Using PBE in VASP 6.6.1, we vary the biaxial strain in the (001) plane for NaTmO2 (I4_1/amd) until its in-plane stress comes to -8.114 GPa, within 0.700 GPa. We can run the calculations at -3, -1.5, +1.5 and +3 %, and at no other settings.

At -1.5 %, the first result is -3.679 GPa.

Our value is too high. It is known that more stretching needs more tensile stress. Following that, we try -3 % and obtain -7.690 GPa.

The result lies within the tolerance, and the search is done after two runs.